## Setting the minimum direct gap of PbSe (single layer) by biaxial strain in its plane

Target: a minimum direct gap of 1.336 eV for PbSe (single layer), within 0.010 eV. Setting: biaxial strain in its plane. Method: PBE in GPAW 26.7.0. For this, the options are -1.2, 0, +1.2 and +2.4 %, with nothing outside that list.

The first run, at 0 %, gives 1.258 eV.

This is too low, and the right direction is not yet known. At −1.2 %, the second run gives 1.192 eV.

Drawing a straight line through the last two results puts the target near +1.4 %. We run the nearest available setting, +1.2 %, and get 1.317 eV.

That moved in the right direction, though not far enough. Going on to +2.4 % gives 1.370 eV.

No setting hits the target. +1.2 % and +2.4 % are neighbouring settings whose results bracket 1.336 eV, but neither is within tolerance. The closer one is +1.2 %, at 1.317 eV, and a straight line between the two results crosses 1.336 eV at about +1.6 %.

For reference, the runs described so far are collected below in the order in which they were made.

| strain (%) | minimum direct gap (eV) |
|---|---|
| 0 | 1.258 |
| −1.2 | 1.192 |
| 1.2 | 1.317 |
| 2.4 | 1.370 |